A crystal with a chosen longitudinal speed of sound among crystals of two elements

Target: a longitudinal speed of sound of 4.28 km/s, within 0.10 km/s. The candidates are 11 crystals of two elements. Their longitudinal speed of sound is calculated one by one with PBEsol in the unnamed plane-wave code. Each candidate already has a calculated mean nearest-neighbour distance. The values are as follows.

```
candidate         mean nearest-neighbour distance (Å)
Al3Cu (P4/mmm)                                   2.64
In2Te5 (I4/m)                                    2.85
PtRu5 (R32)                                      2.65
NbW4 (R-3m)                                      2.74
ZrTe (NiAs type)                                 2.90
Mo5B6 (Cmmm)                                     2.04
Mn3As (Pm-3n)                                    2.31
Hf2C (CdI2 type)                                 2.26
Th2Zn (I4/mcm)                                   3.01
YSb (rock salt)                                  3.06
InN (rock salt)                                  2.32
```

Among crystals of two elements, a larger mean nearest-neighbour distance mostly goes with a lower longitudinal speed of sound. Earlier results show this. The choice of candidate follows from it. The first candidate is NbW4. Its longitudinal speed of sound comes out at 5.26 km/s. That is too high. The next candidate has a larger mean nearest-neighbour distance. It is ZrTe, with a mean nearest-neighbour distance of 2.90 Å. It gives 4.97 km/s. The result is above the target. So a crystal with a larger mean nearest-neighbour distance comes next: YSb, at 3.06 Å. It yields 4.34 km/s. The match is found. The search ends here, after three runs.